We search 11 crystals of four elements for one with a band gap of 4.367 eV, within 0.100 eV, and calculate each candidate in turn with HSE06@PBE in GPAW. We relax the crystal structures with PBEsol before these calculations. The known mean atomic mass of every candidate appears in the following table.

```json
[
  {"candidate": "Li16Ta2N8O", "structure": "R-3", "mean atomic mass (u)": 22},
  {"candidate": "Na3CaYSe4", "structure": "P-43m", "mean atomic mass (u)": 57},
  {"candidate": "Al2Ga3BN6", "structure": "Cm", "mean atomic mass (u)": 30},
  {"candidate": "NaLi2Rh3O6", "structure": "C2/m", "mean atomic mass (u)": 37},
  {"candidate": "Cs2SnI4Br2", "structure": "I4/mmm", "mean atomic mass (u)": 117},
  {"candidate": "AlGaBP3", "structure": "Imm2", "mean atomic mass (u)": 33},
  {"candidate": "MgTaNbO6", "structure": "P-42_1m", "mean atomic mass (u)": 44},
  {"candidate": "Cd4SiSnO8", "structure": "C2/m", "mean atomic mass (u)": 52},
  {"candidate": "ZnAlGaO4", "structure": "R3m", "mean atomic mass (u)": 32},
  {"candidate": "Mg2Ge3Sn3O8", "structure": "Pm", "mean atomic mass (u)": 47},
  {"candidate": "CsKSnCl6", "structure": "P4/nmm", "mean atomic mass (u)": 56}
]
```

For crystals of four elements, earlier results link a higher mean atomic mass to a smaller band gap in most cases, and we pick candidates accordingly.

First comes Cd4SiSnO8, with a result of 1.808 eV. The result is too low. Next comes Li16Ta2N8O, whose mean atomic mass is lower at 22 u, and it yields 4.537 eV. A straight line through the last two results puts the target at a mean atomic mass of about 24 u. Of the crystals left, Al2Ga3BN6 comes nearest, with 30 u. It gives 4.384 eV. That makes this crystal the one we want, and we stop here.